The biaxial strain in the (10-10) plane at which the mean nearest-neighbour distance of Rh2O3 (R-3c) reaches 2.0364 Å, within 0.0010 Å, is sought. It is determined by calculations with PBE in Quantum ESPRESSO 7.5. No settings other than -1.5, -0.75, 0, +0.75 and +1.5 % are available for runs.

Starting at -0.75 %, the calculation yields 2.0442 Å. Because stretching a crystal usually moves its atoms apart, a value that is too high indicates on which side the search should continue. Accordingly, -1.5 % is tried next, and 2.0360 Å is obtained.

With this result inside the tolerance, the search is complete after two runs. The exact target, 2.0364 Å, corresponds to about -1.463 % when the runs are interpolated.